### Searching among gallium-doped crystals for a wanted substitution energy

I tried to identify which of 9 gallium-doped crystals has a substitution energy matching -0.65 eV within 0.10 eV. For this I ran SevenNet-0 calculations in SevenNet 0.13.0, one candidate at a time. The following table shows the distance to the site's neighbours of the candidates, as known from earlier calculations.

```
candidate  crystal structure                      defect  mean distance to neighbours (Å)
MgZn2CdS4                R3m  Ga-doped, cell of 32 atoms                             2.37
Si3Sn                   P3m1  Ga-doped, cell of 36 atoms                             2.43
Si3N4                  Fd-3m  Ga-doped, cell of 28 atoms                             1.91
HfSiO4                 F-43m  Ga-doped, cell of 24 atoms                             1.83
InAuSb2                 P3m1  Ga-doped, cell of 36 atoms                             2.73
AlPt                   P2_13  Ga-doped, cell of 32 atoms                             2.73
RhSn2                 I4/mcm  Ga-doped, cell of 24 atoms                             3.22
Mo3Sn                  Pm-3n  Ga-doped, cell of 32 atoms                             2.81
V6FeNi                  Pm-3  Ga-doped, cell of 32 atoms                             2.67
```

I chose the next candidate based on earlier results for gallium-doped crystals, where a larger distance to the site's neighbours usually comes with a lower substitution energy.

I began the search with Ga-doped V6FeNi and obtained 0.19 eV.

Because the result was too high, I looked for a larger distance to the site's neighbours and chose Ga-doped Mo3Sn at 2.81 Å. I got -0.68 eV.

I took this crystal as the answer, having made two runs.